Which of 11 crystals that contain zinc comes to a density of 4.0 g/cm³, give or take 0.3 g/cm³? To find out, PBE calculations in VASP 6.6.1 are run for one candidate at a time. The following table lists the candidates with the mean atomic mass of each, taken as known.

| candidate | mean atomic mass (u) |
|---|---|
| Mg2ZnO3 (P4mm) | 27.0 |
| Sr3Zn2As4 (C2/m) | 77.0 |
| LaZn2Re2 (I4/mmm) | 128.4 |
| Zn2F (P6/mmm) | 49.9 |
| ZnHg (WC type) | 133.0 |
| ZnO (I-43m) | 40.7 |
| Mg3ZnS4 (C2) | 33.3 |
| ZnCd5O6 (P4/mmm) | 60.3 |
| ZnSi2Pb2 (I4/mmm) | 107.2 |
| ZnCd3Se3S (R3m) | 83.9 |
| Ba2ZnP2 (P1) | 80.4 |

The choice is guided by earlier results for crystals that contain zinc, in which the mean atomic mass and the density mostly rise together. The search opens with ZnSi2Pb2, for which the result is 7.7 g/cm³. The value is too high, which points to a lower mean atomic mass. The next choice, ZnCd5O6 at 60.3 u, yields 7.6 g/cm³. That is too high, so a crystal with a lower mean atomic mass is chosen next: Mg2ZnO3, whose mean atomic mass is 27.0 u. It gives 3.8 g/cm³. The value is close enough to the target of 4.0 g/cm³, so the search ends with this crystal.